**Controlling the lattice parameter c of KNaGeAs2 (C2) by share of Ge replaced by Si**

For KNaGeAs2 (C2), we seek the share of Ge replaced by Si at which the lattice parameter c comes to 6.429 Å within 0.010 Å, using PET-OMAD-S calculations in UPET. Calculations are available only at 0, 25, 50, 75 and 100 %, so the answer must be chosen from these settings.

The first run, at 25 %, gives 6.481 Å. With the value above the target and no slope available from one run, a second run is made at 0 %, giving 6.531 Å. The last two points, joined by a straight line, meet the target at roughly 51 %. The closest available setting is 50 %, with a result of 6.431 Å. The target of 6.429 Å is thereby reached within the tolerance, after three runs in total.